A minimum direct gap of 2.44 eV, within 0.07 eV, is the target. The 11 candidates are crystals of four elements, and each is calculated individually with PBEsol in Quantum ESPRESSO. Each candidate's mean atomic mass is already available. The values are given below.

| candidate | structure | mean atomic mass (u) |
|---|---|---|
| SrCaTi2O6 | Pmm2 | 31.9 |
| LaIn2AsO6 | P-3m1 | 53.9 |
| Ba2Ga2HgO6 | R-3m | 64.6 |
| SiGeSn2N4 | Pmc2_1 | 49.3 |
| PbSbAsO6 | P-31c | 55.5 |
| Cd2SnPb2S5 | R3m | 91.8 |
| Bi4PClO4 | C2/m | 96.6 |
| RbTiCuN2 | P-4m2 | 45.0 |
| Ta2NbVO10 | Cm | 47.6 |
| Li2TaVO6 | R3 | 34.2 |
| MgZnCd2Se4 | Amm2 | 78.8 |

Earlier results for crystals of four elements show that those with a higher mean atomic mass mostly have a smaller minimum direct gap. This guides the choice of candidates.

1. The first candidate, MgZnCd2Se4, gives 0.95 eV.
2. Being below the target, this calls for a candidate with a lower mean atomic mass. Li2TaVO6, at 34.2 u, gives 2.51 eV.

This value is within the tolerance. The search thus ends after two runs with this crystal.